The question here is which of 8 crystals of three elements has an elastic constant C12 of 19.2 GPa, within 1.0 GPa. The elastic constant C12 is calculated with r2SCAN+D4 in the unnamed plane-wave code, one candidate at a time.

We begin from the volume per atom of each candidate, known from earlier calculations and shown in the table below.

| candidate | structure | volume per atom (Å³) |
|---|---|---|
| CaMg2N2 | P-3m1 | 13.0 |
| K4Br3Cl | Im-3m | 29.9 |
| Bi2Te2S | R-3m | 32.2 |
| CaMg2Bi2 | P-3m1 | 29.8 |
| MgHg3S4 | P3m1 | 24.9 |
| Bi2Te2Se | R-3m | 33.3 |
| BiSbSe3 | R3m | 28.3 |
| GaAlSb2 | R3m | 28.8 |

Earlier results help here. Among crystals of three elements, those whose volume per atom is larger mostly have an elastic constant C12 that is lower, and this guides the choice.

For GaAlSb2, the first candidate, the result is 34.0 GPa. The result is too high. Following the rule of thumb, we pick Bi2Te2Se, which has a larger volume per atom of 33.3 Å³, and obtain 18.9 GPa. That settles the search: this crystal is the one that was looked for.